Calculations with PBE+rVV10L in VASP are used to locate the pressure at which Te (P3_121) has a density of 6.84 g/cm³, within 0.04 g/cm³. Calculations are available only at 0, 1.5, 3 and 4.5 GPa.

The first run, at 0 GPa, gives 6.34 g/cm³.

So far the value is too low. It is known that pressure raises the density. The next run accordingly used 3 GPa and obtained 6.87 g/cm³.

The result is close enough to 6.84 g/cm³ to lie within the tolerance, so the search stops here.